At which biaxial strain in the (0001) plane does the mean nearest-neighbour distance of Ta2Zn4O9 (P-3c1) come to 1.9381 Å, to within 0.0005 Å? We answer this question with LDA calculations in VASP. Calculations are available only at the following settings: -1.5, -1, -0.5 and 0 %.

The calculation at -1.5 %, our starting point, gives 1.9280 Å. Because stretching a crystal usually moves its atoms apart, a result that is too low tells us on which side of the current setting to look. The next run uses -0.5 % and yields 1.9345 Å. Drawing a straight line through the two most recent points, we expect the target at roughly +0.05 %. The closest setting we can use is 0 %. It gives 1.9380 Å. This lies within the tolerance of the target, and the search ends here after three runs.